### Locating the biaxial strain in the (001) plane at which LuYTa2O8 (C2) attains a given volume per atom

The aim of this series is to determine at which biaxial strain in the (001) plane the volume per atom of LuYTa2O8 (C2) reaches 12.066 Å³, within 0.030 Å³. Calculations with PBE in VASP are used to answer this. The runs are restricted to -2.4, -1.2, 0, +1.2 and +2.4 %, and no other settings are available.

The initial run was made at −1.2 % and produced 12.223 Å³.

The value obtained so far is too high. Since stretching a crystal usually gives it more volume, the next run was made at −2.4 %, which gives 12.060 Å³.

The search is therefore complete, having required two runs in total.